We search 10 crystals of three elements for a volume per atom of 23.55 Å³, allowing a tolerance of 0.40 Å³. Each candidate is treated individually with MACE at the MACE-MPA-0 level.

For every candidate, the mean atomic mass is available beforehand and is summarized in the table.

| candidate | structure | mean atomic mass (u) |
|---|---|---|
| Ga4As3P | Pmm2 | 66.83 |
| Na5Li3O4 | P-43m | 16.65 |
| Y3AlN4 | R-3m | 43.72 |
| Sc2FeS4 | spinel | 39.14 |
| La4P2O3 | P-6m2 | 73.95 |
| ErNbO4 | I-4m2 | 54.03 |
| Sr2CuO4 | I4/mmm | 43.25 |
| LaRhSn | P-62m | 120.18 |
| GeSnC2 | R3m | 53.84 |
| MnCoPd2 | Pmmm | 81.68 |

Among crystals of three elements, previous calculations indicate that a higher mean atomic mass generally accompanies a larger volume per atom, and the selection is made accordingly. Calculation of the volume per atom of Na5Li3O4, the first candidate, gives 12.61 Å³. With the result too low, MnCoPd2 is selected for its higher mean atomic mass (81.68 u). Its calculated value is 14.27 Å³. The result being too low, the search proceeds to LaRhSn, whose mean atomic mass of 120.18 u is higher. It returns 23.32 Å³. This crystal is therefore the one sought, and the search ends after three runs.